## The transverse speed of sound across crystals that contain aluminium and the search for a target value

Among 13 crystals that contain aluminium, we look for a transverse speed of sound of 3.314 km/s, allowing a tolerance of 0.200 km/s. The transverse speed of sound is computed with PBEsol in VASP 6.6.1, one candidate at a time.

The table below lists the mean nearest-neighbour distance of the candidates, as obtained in earlier calculations.

```
candidate    structure  mean nearest-neighbour distance (Å)
AlGa2AsP2         Imm2                                2.371
Al5GaP2N4         P31m                                1.972
Al3In             Cmmm                                2.972
Y2AlInN4           R3m                                2.282
Sr2VAlO6         Fm-3m                                2.043
AlB2Sb3           Imm2                                2.337
AlGaCO          P6_3mc                                1.930
Ta2AlCu         P4/mmm                                2.748
AlN          NiAs type                                2.038
Sc3AlN4           C2/m                                2.158
Al2In2SeS3          Pm                                2.439
AlGa2In2Sb5      I-4m2                                2.698
Al3Ni2           P-3m1                                2.419
```

For crystals that contain aluminium, earlier results indicate that the transverse speed of sound is mostly lower when the mean nearest-neighbour distance is larger. The search makes use of this. We start with Sr2VAlO6, which gives 4.722 km/s. The result lies above the target. Moving to a larger mean nearest-neighbour distance, we calculate AlB2Sb3 (mean nearest-neighbour distance 2.337 Å) and find 3.176 km/s. The search thus ends with this crystal, which meets the target within the tolerance.